Which strain along [001] under uniaxial stress gives Li2Te (antifluorite) a band gap of 2.403 eV, within 0.020 eV? Calculations with revPBE+D3 in SIESTA settle this. The workflow accepts only -4.5, -3, -1.5 and 0 % as settings, so the answer has to come from this list.

We begin with 0 %, which gives 2.815 eV. Our first run sits at an extreme setting, and its value comes out too high. Only settings on one side remain, so we try −1.5 % next, which gives 2.680 eV. A straight line through the last two runs reaches the target at about −4.6 %. The nearest available setting is −4.5 %, which gives 2.414 eV. That is close enough to the target of 2.403 eV, and the search ends.

Here are all of these runs in one table, in the order we ran them.

\begin{tabular}{lr}
\hline
strain (\%) & band gap (eV) \\
\hline
0 & 2.815 \\
-1.5 & 2.680 \\
-4.5 & 2.414 \\
\hline
\end{tabular}